Search over the share of Be replaced by Mn for a desired lattice parameter a of BeSe (zinc blende)

Which share of Be replaced by Mn gives BeSe (zinc blende) a lattice parameter a of 5.38 Å, within 0.04 Å? To find out, we ran r2SCAN calculations in VASP 6.6.1 at several settings. The available settings for this search are 0, 25, 75 and 100 %, so the answer has to be taken from these alone.

A first calculation at 100 % gives a value of 5.92 Å. The starting setting was at one end of the range, and the value it produced is too high. This leaves only settings on one side to try. We therefore continue with 75 %, which yields 5.73 Å. Based on a linear estimate through the last two runs, the target should lie at about 29 %. At 25 %, the nearest available setting, the result is 5.36 Å. Since this matches the target of 5.38 Å within the tolerance, no further runs are needed.

The table below lists all runs described above, in the order in which they were made.

| share replaced (%) | a (Å) |
|---|---|
| 100 | 5.92 |
| 75 | 5.73 |
| 25 | 5.36 |